Out of 12 crystals of space group Cm that contain arsenic, we look for one with a density of 4.83 g/cm³, within 0.07 g/cm³, and compute the density one candidate at a time with SevenNet-0 in SevenNet. Here is the mean atomic mass for all the candidates, known before we begin:

| candidate | mean atomic mass (u) |
|---|---|
| Al7As2P3N2 | 33 |
| Al2Ga3InAs4N2 | 59 |
| In6As5P | 91 |
| Al2GaInAsP3 | 51 |
| GaIn4Sb3As2 | 104 |
| AlGa3Sb2As2 | 79 |
| AlGaAsP | 51 |
| AlIn4AsP4 | 69 |
| AlGa2AsP2 | 51 |
| Al3SbAsP | 51 |
| GaIn4Sb2As3 | 100 |
| Al2Ga2AsN3 | 39 |

We lean on a trend from earlier results. In crystals of space group Cm that contain arsenic, the ones with a higher mean atomic mass mostly show a higher density, and that tells us where to look.

We start with AlGa2AsP2, and its density comes out at 3.87 g/cm³. That lands too low. We choose AlGa3Sb2As2, which has a higher mean atomic mass of 79 u, and get 4.91 g/cm³. A straight line through the last two results puts the target at a mean atomic mass of about 77 u. Of the crystals left, AlIn4AsP4 comes nearest, at 69 u, and gives 4.43 g/cm³. We stop the search at this point. Every result so far, read together with the search rule, points to a mean atomic mass from 69 u to 79 u. None of the remaining candidates sits in that interval. Of everything we computed, AlGa3Sb2As2 comes closest with 4.91 g/cm³.